The aim is to find, among 11 crystals of two elements, one with a density of 0.990 g/cm³ (tolerance 0.200 g/cm³). Candidates are calculated one by one using PBE in VASP 6.6.1.

The candidates and their previously known mean atomic mass are listed here.

\begin{tabular}{lrr}
\hline
candidate & structure & mean atomic mass (u) \\
\hline
MgO & P3m1 & 20 \\
Bi3O & ReO3 type & 161 \\
BaBr & CsCl type & 109 \\
In2As & F-43m & 102 \\
Zn4O & Fd-3m & 56 \\
InAs2 & fluorite & 88 \\
Mg2O & P-4m2 & 22 \\
Zn2C3 & P-3m1 & 33 \\
TiIn5 & P-62m & 104 \\
AlN & P6\_3mc & 20 \\
Be3H2 & P321 & 6 \\
\hline
\end{tabular}

For crystals of two elements, earlier results link a higher mean atomic mass to a higher density in most cases, so candidates were chosen with this in mind. The first candidate is MgO, with a density of 2.750 g/cm³. To bring the value down, a candidate with a lower mean atomic mass is needed. Be3H2, whose mean atomic mass is 6 u, gives 0.964 g/cm³. The result lies within the tolerance, which makes this the crystal being looked for.